## Finding the number of layers that gives GaS (P-6m2) a chosen minimum direct gap

For GaS (P-6m2), we search for the number of layers at which the minimum direct gap equals 2.1 eV within 0.1 eV. All runs use PBE+D3(BJ) in VASP. The set of possible settings consists of 1, 2, 3 and 4 layers and nothing in between.

We start at 3 layers and obtain 1.9 eV. The result lies below the target. To find the direction, we run at 1 layer, which yields 2.7 eV.

Between 1 layer and 3 layers the value crosses the target, so we pick 2 layers. The result is 2.1 eV. The result meets the target 2.1 eV within the tolerance, and we stop here after three runs.